The question is at which biaxial strain in the (0001) plane the in-plane stress of HfWSiC (R3m) reaches 2.2 GPa, within 0.5 GPa. This can be answered with calculations using PET-MAD-S 1.6 in UPET 0.3.1. Runs can be set up at -1.6, -0.8, +0.8 and +1.6 %, but not at any setting other than these.

At −1.6 % the result is −4.6 GPa. The value so far is too low. Since more stretching needs more tensile stress, the next setting to try is +0.8 %, which gives 2.4 GPa.

That is within tolerance of the target, so the search stops here. Between the runs, an interpolation gives about +0.731 % as the setting for exactly 2.2 GPa.